Among 11 films that contain sulfur, I looked for one with a minimum direct gap of 1.27 eV, within 0.06 eV. I calculated the minimum direct gap with PBEsol in GPAW, one candidate at a time.

Here are the candidates with their mean nearest-neighbour distance, as found in earlier calculations:

\begin{tabular}{lrrr}
\hline
candidate & crystal structure & film & mean nearest-neighbour distance (Å) \\
\hline
Na3PS4(001) & I-43m & 6.9 Å & 2.336 \\
Zn2CdS3(110) & Cmc2\_1 & 11.7 Å & 2.318 \\
KBiS2(11-20) & R-3m & 10.2 Å & 2.802 \\
CdHgTeS(11-20) & – & 8 Å, Te at the surface & 2.570 \\
HfSO(001) & P2\_13 & 5.7 Å & 2.104 \\
Li2S(110) & antifluorite & 10.1 Å & 2.419 \\
LiNbS3(11-20) & R-3 & 12.3 Å & 2.344 \\
LiGaS2(10-10) & P-3m1 & 15.3 Å & 2.464 \\
AgBi2S3Br(010) & P2\_1/m & 4.0 Å & 2.493 \\
AlCuS2(110) & I-42d & 3.7 Å & 2.215 \\
Cd2SeS(11-20) & – & 8 Å, Se at the surface & 2.516 \\
\hline
\end{tabular}

For films that contain sulfur, the earlier data suggest a pattern: the mean nearest-neighbour distance and the minimum direct gap mostly move in opposite directions. So when I needed a smaller minimum direct gap, I looked at candidates with a larger mean nearest-neighbour distance.

I started with Zn2CdS3(110), whose minimum direct gap came out as 2.11 eV.

Since the result was too high, the next candidate needed a larger mean nearest-neighbour distance. I chose Cd2SeS(11-20), with 2.516 Å, and got 1.79 eV.

The result was above the target, so the next run was CdHgTeS(11-20), with its larger mean nearest-neighbour distance of 2.570 Å. It gave 1.43 eV.

The value lies above the target, so I went on to KBiS2(11-20), whose mean nearest-neighbour distance is larger (2.802 Å). It gave 1.16 eV.

The search ended with no crystal found. From the rule I followed and the values collected so far, I expected the mean nearest-neighbour distance of the wanted crystal to fall between 2.570 Å and 2.802 Å. No candidate left untried has a mean nearest-neighbour distance in that interval. Of the crystals I did compute, KBiS2(11-20) came closest, with 1.16 eV.